For LiHf2BiO6 (C2/m) I wanted the biaxial strain in the (001) plane at which the mean nearest-neighbour distance reaches 2.0446 Å, within 0.0007 Å. I searched for it with PBE calculations in SIESTA 5.4.2. The settings are limited to -1.6, -0.8, 0, +0.8 and +1.6 %, so any run has to use one of them.

My first run was at 0 %. It gave 2.0395 Å. At this point the result was too low. It is known that stretching a crystal usually moves its atoms apart, and that told me which side to search on. The next setting was +1.6 %, with a result of 2.0467 Å. Drawing a straight line through the last two results, I expected the target near +1.13 %. The closest setting I could use was +0.8 %, which gave 2.0430 Å. No setting met the tolerance. The target of 2.0446 Å lies between the results for +0.8 % and +1.6 %, which are neighbouring settings, but neither result is close enough. The closer of the two is +0.8 %, at 2.0430 Å. A straight line between the two results reaches the target at about +1.15 %.